The question is at which pressure the volume per atom of CsNaPb2Br6 (P4/mmm) comes to 37.24 Å³, within 0.20 Å³. It was answered by calculations with PBEsol+D3(BJ) using VASP. Only the values 0, 1, 2 and 3 GPa can be sampled in the calculations.

A first run was made at 0 GPa and gave 38.73 Å³. The result up to this point was too high. This, together with the fact that pressure lowers the volume per atom, led to 1 GPa being calculated next, and 37.11 Å³ was obtained. This result is within the tolerance, so the search was concluded.